### ScAgBr4 (P2/m): adjusting the strain along [001] under uniaxial stress to reach a set volume per atom

The task in this exercise is to find the strain along [001] under uniaxial stress that brings the volume per atom of ScAgBr4 (P2/m) to 27.205 Å³, to within 0.020 Å³, using vdW-DF-C09 as implemented in SIESTA. Calculations are available only at the following settings: -2.4, -1.6, -0.8 and 0 %.

At 0 %, the first result is 27.416 Å³. So far the result is too high. We know that stretching a crystal usually gives it more volume. Following that, the next run uses -0.8 % and yields 27.304 Å³.

Drawing a straight line through the last two points gives an estimate of about -1.51 %. We run the nearest setting, -1.6 %, and get 27.194 Å³. This is within the tolerance, so the search ends.